Here the question is which of 13 crystals of three elements reaches a maximum zone-centre phonon frequency without LO shift of 414 cm⁻¹ within 10 cm⁻¹, answered by calculating one candidate at a time with PBEsol+D3(BJ) in VASP 6.6.1.

Earlier calculations provide the mean nearest-neighbour distance of each candidate, as given in the table below.

\begin{tabular}{lrr}
\hline
candidate & structure & mean nearest-neighbour distance (Å) \\
\hline
GaBP2 & P-4m2 & 2.086 \\
NaAlH4 & I4\_1/a & 1.745 \\
ZnBeS2 & P-4m2 & 2.150 \\
Ca3CS & Pm-3m & 2.588 \\
InBP2 & P-4m2 & 2.147 \\
Ca3SeC & Pm-3m & 2.608 \\
AlBP2 & P-4m2 & 2.094 \\
Hg2TeSe & R3m & 2.669 \\
Al4As3P & Amm2 & 2.397 \\
LiAlSi & half-Heusler & 2.525 \\
AlGa2As3 & P3m1 & 2.429 \\
MgGeP2 & I-42d & 2.367 \\
Al4SbAs3 & P-43m & 2.476 \\
\hline
\end{tabular}

Among crystals of three elements, a larger mean nearest-neighbour distance has mostly gone with a lower maximum zone-centre phonon frequency without LO shift in earlier results, and the choice of candidates follows this trend. To begin, Al4SbAs3 is taken, giving a maximum zone-centre phonon frequency without LO shift of 391 cm⁻¹. Since the value falls short, a candidate with a smaller mean nearest-neighbour distance comes next. That is AlGa2As3 (2.429 Å), which gives 376 cm⁻¹. The result for AlGa2As3 moved away from the target, contrary to the rule of thumb, so the mean nearest-neighbour distance is evidently not all that counts. Since the value is below the target, the next choice is Al4As3P, whose mean nearest-neighbour distance is smaller at 2.397 Å. The result is 415 cm⁻¹. The search thus ends with this crystal, which meets the target within the tolerance.